The candidates are 8 crystals that contain tungsten. The goal is a density of 7.341 g/cm³, within 0.400 g/cm³. Each candidate is calculated separately with PBEsol in CP2K.

The table below gives the known mean atomic mass of each candidate.

<table>
<tr><th>candidate</th><th>mean atomic mass (u)</th></tr>
<tr><td>WB2 (P6_3/mmc)</td><td>68.49</td></tr>
<tr><td>WSb2O6 (Aea2)</td><td>58.15</td></tr>
<tr><td>WSiGe (Cmmm)</td><td>94.85</td></tr>
<tr><td>TiWSi4 (Amm2)</td><td>57.34</td></tr>
<tr><td>WBiO4 (I4_1/a)</td><td>76.14</td></tr>
<tr><td>ZrW2N3 (I4/mmm)</td><td>83.49</td></tr>
<tr><td>CoIrRuW (Pmmm)</td><td>134.02</td></tr>
<tr><td>TaW2 (Fmmm)</td><td>182.88</td></tr>
</table>

Earlier results cover crystals that contain tungsten. They show that a higher mean atomic mass mostly comes with a higher density. The workflow uses this to pick candidates.

ZrW2N3 is calculated first. It gives 13.158 g/cm³.

Since the value is too high, the next crystal needs a lower mean atomic mass. TiWSi4 has a mean atomic mass of 57.34 u. Its calculated value is 6.835 g/cm³.

A linear estimate from the last two results points to a mean atomic mass of about 59.43 u. The closest remaining candidate is WSb2O6, with 58.15 u. Its result is 7.116 g/cm³.

This crystal meets the tolerance. The search among candidates is complete.